## In6TeS5 (single layer): adjusting strain along a shortest lattice vector under uniaxial stress to reach a chosen band gap

This search fixes the strain along a shortest lattice vector under uniaxial stress for which In6TeS5 (single layer) reaches a band gap of 2.579 eV, give or take 0.010 eV. Calculations: HSE06@PBE, GPAW. Before these calculations, another method, PBEsol, relaxes the crystal structures. The only settings we can calculate are -1.5, -0.75, 0, +0.75 and +1.5 %.

Starting point 0 %. Result: 2.704 eV. Too high so far, and the direction is unclear from a single run. We add a run at -0.75 %: 2.754 eV. We fit a straight line to the last two runs, which hits the target near +1.88 %. The run at +1.5 %, closest to that, gives 2.578 eV. That is within the tolerance. The search takes three runs in total.